Setting the volume per atom of SiC (Imm2) through the strain along [010] under uniaxial stress

At what strain along [010] under uniaxial stress does the volume per atom of SiC (Imm2) come to 11.31 Å³, within 0.01 Å³? The runs below, done with Tersoff in LAMMPS, answer this. Keep in mind that we can run it at -1.5, -0.75, 0, +0.75 and +1.5 %, and at no other setting.

The first run was at 0 %, with a result of 11.24 Å³.

Up to now the value is too low. It is known that stretching a crystal usually gives it more volume. Following that, the search moves on to +1.5 %, where the result is 11.37 Å³.

A linear estimate from the last two runs gives about +0.81 %. The next run was therefore at +0.75 %, the nearest available setting, with a result of 11.30 Å³.

That meets the target within the tolerance, so there was no need to go further. In all, the search used three runs.